## Crystals that contain phosphorus selected by effective electron mass

Among 12 crystals that contain phosphorus, one with an effective electron mass of 0.32 mₑ within 0.02 mₑ is sought. Candidates are calculated one after another using r2SCAN in GPAW. The band gap of every candidate is known from earlier calculations and is given in the following table.

| candidate | band gap (eV) |
|---|---|
| CaCdPF (P4/nmm) | 1.610 |
| Cd2Sn2AsP3 (C2) | 0.559 |
| AlPO4 (P6_422) | 6.290 |
| AlIn2SbP2 (I-4m2) | 0.832 |
| AlIn5P6 (Cm) | 1.367 |
| Al2InP2N (Pm) | 0.506 |
| RuP2 (Pnnm) | 0.610 |
| AlGa2P2N (I-4m2) | 1.055 |
| AlPO4 (I-4) | 6.524 |
| Al4In2As5P (Pm) | 1.653 |
| VIn2PO8 (Amm2) | 3.547 |
| Li2AsPS6 (Cm) | 1.746 |

For crystals that contain phosphorus, previous results show a larger effective electron mass in most cases where the band gap is larger. This relation directs the search.

The first candidate is AlGa2P2N, with an effective electron mass of 0.20 mₑ.

The value lies below the target. The search therefore moves to AlIn5P6, with a larger band gap of 1.367 eV, and obtains 0.10 mₑ.

Against the expected trend, AlIn5P6 gives a result further from the target. The band gap is evidently not the only factor, and the search goes on. As the result falls short of the target, the next candidate has a larger band gap. This is Al4In2As5P, at 1.653 eV, which gives 0.32 mₑ.

This crystal is therefore the one sought, and the search ends.